We look for the biaxial strain in the (0001) plane at which AlN (wurtzite) has a density of 3.324 g/cm³ (to within 0.007 g/cm³), using PET-OMat-S+D3(BJ) in UPET. Runs can be performed at -1, 0, +1 and +2 %, but not at any intermediate setting.

Our first run is at +2 % and gives 3.182 g/cm³. The value we have is too low, and stretching a crystal usually lowers its density. This places the next run at +1 %, which returns 3.225 g/cm³.

A straight line through the last two runs reaches the target at about -1.3 %. The nearest available setting, -1 %, gives 3.322 g/cm³. That result meets the target of 3.324 g/cm³ within the tolerance, and we stop after three runs.